**Target formation energy: a search over crystals that contain zinc**

The aim is to find, among 12 crystals that contain zinc, one with a formation energy of -1.4094 eV/atom ± 0.0400 eV/atom. Candidates are calculated one by one with r2SCAN in the unnamed plane-wave code. The following table gives the mean nearest-neighbour distance of every candidate. The values come from earlier calculations.

<table>
<tr><th>candidate</th><th>mean nearest-neighbour distance (Å)</th></tr>
<tr><td>ZrZnNi4 (F-43m)</td><td>2.4973</td></tr>
<tr><td>ZnAu2SnSe3S (Cm)</td><td>2.4318</td></tr>
<tr><td>ZnAu3 (Cmmm)</td><td>2.8225</td></tr>
<tr><td>Zn2AlAgTe4 (I-42m)</td><td>2.6559</td></tr>
<tr><td>Zn2CdTe2O (Cm)</td><td>2.2538</td></tr>
<tr><td>Zn3CdO4 (P4/mmm)</td><td>2.0883</td></tr>
<tr><td>ZnNiSn2 (P-3m1)</td><td>2.5666</td></tr>
<tr><td>Mg6Zn5In (Imm2)</td><td>2.6818</td></tr>
<tr><td>Zn2NiPd (Pmmm)</td><td>2.5364</td></tr>
<tr><td>Mg4Zn2Te3S3 (Cm)</td><td>2.4801</td></tr>
<tr><td>TiZnCu2Se2S2 (Ama2)</td><td>2.3221</td></tr>
<tr><td>Zn3SeS2 (Imm2)</td><td>2.3509</td></tr>
</table>

Among crystals that contain zinc, earlier results link a larger mean nearest-neighbour distance to a higher formation energy in most cases. We use this to choose.

We start with Zn2NiPd, which gives -0.4028 eV/atom.

This is too high. A crystal with a smaller mean nearest-neighbour distance is next: Zn3CdO4, with 2.0883 Å. It gives -1.3949 eV/atom.

This crystal is the one that was looked for.